Calculations with rev-vdW-DF2, performed in VASP 6.6.1, are used to determine the biaxial strain in the (0001) plane at which Mo2SeS3 (P3m1) attains a minimum direct gap of 1.194 eV, within 0.010 eV. The setting can take only the values -0.8, 0, +0.8 and +1.6 %, and no others are available for calculation.

At +1.6 %, the first run yields 1.106 eV. The value from the first run was too low, and that run already used an extreme setting. So the search can only go one way. 0 % comes next and gives 1.281 eV.

The straight line through the two most recent points crosses the target at about +0.80 %. A run at +0.8 %, the nearest available setting, gives 1.191 eV. As this is within the tolerance of the target value, no further runs were made. The search required three runs.